CdTe (zinc blende): finding the shear strain ε_xy that gives the wanted band gap

The band gap of CdTe (zinc blende) should come to 0.49 eV (tolerance 0.01 eV). The shear strain ε_xy is varied, and each setting is calculated with LDA in the unnamed plane-wave code. We can set up runs at 0, +0.57, +0.86, +1.14, +1.43, +1.71 and +2 % and at no other setting.

At 0 % the result is 0.61 eV. Too high on the first run, which already used an extreme setting. The remaining choices all lie on one side. Trying +0.57 %: 0.58 eV. The last two runs, joined by a straight line, put the target near +2.28 %. Next is +2 %, the nearest available, with 0.49 eV. Target reached, and the search ends after three runs.

In the order they were carried out, the runs were as follows.

<table>
<tr><th>strain (%)</th><th>band gap (eV)</th></tr>
<tr><td>0</td><td>0.61</td></tr>
<tr><td>0.57</td><td>0.58</td></tr>
<tr><td>2</td><td>0.49</td></tr>
</table>